For Ni3Sn2S2 (R-3m), the aim is a transverse strain of -0.76 % within 0.08 %. The strain along [0001] under uniaxial stress is varied, and each setting is calculated with r2SCAN in the unnamed plane-wave code. The available settings for this search are -2.4, -1.2, +1.2 and +2.4 %, so the answer has to be taken from these alone.

Starting at +1.2 %, we obtain -0.40 %. Because a crystal that is stretched in one direction usually shrinks across it, a result that is too high tells us which side of the range to try next. We therefore choose +2.4 % and obtain -0.77 %. The search ends here, since -0.77 % at +2.4 % lies within the tolerance.